The aim is to find the shear strain between [11-20] and [1-100] at which the mean nearest-neighbour distance of Al10WMo (P312) comes to 2.753 Å, within 0.001 Å, using PET-OMat-S calculations in UPET 0.3.1. Calculations can be carried out only at the following settings: 0, +2.25, +4.5 and +6.75 %.

A first run at +4.5 % yields 2.749 Å. This is too low, and one run does not show which way to go, so a second run is made at +2.25 %. It gives 2.753 Å. That result lies within the tolerance, so the search stops here after two runs.